## Setting the minimum direct gap of Si3SnC4 (P-43m) by strain along [111] under uniaxial stress

For Si3SnC4 (P-43m), I searched for the strain along [111] under uniaxial stress that gives a minimum direct gap of 2.036 eV, within 0.010 eV. The runs used r2SCAN in the unnamed plane-wave code. At the moment the only settings I can compute are -3.6, -2.4, -1.2 and 0 %.

Starting at 0 %, I got 2.089 eV. Since the first run already used a setting at the end of the range, there was nowhere to go but back. Its value had been too high. I moved to -2.4 %. That run gives 1.965 eV. From the last two runs, a linear estimate gives about -1.0 %. The closest available choice is -1.2 %. The result there is 2.030 eV. That is within the tolerance, so the search stops here.